Calculations with PBEsol+D3(BJ) in Quantum ESPRESSO 7.5 were run for CuI (P4/nmm) to find the number of layers giving a band gap of 1.63 eV, within 0.03 eV. The geometries came from an earlier relaxation with r2SCAN+D3(BJ). The available settings were 1, 2, 3 and 5 layers, and no runs were made at other values.

The first run, at 5 layers, gave 1.54 eV.

The opening run sat at one end of the range of settings, and its result was too low. That left settings on one side only, and the run at 2 layers that followed gave 1.77 eV.

The target lay between the results at 2 layers and 5 layers, so the next run was made at 3 layers, between the two. It gave 1.65 eV.

This was within the tolerance, and the search ended there.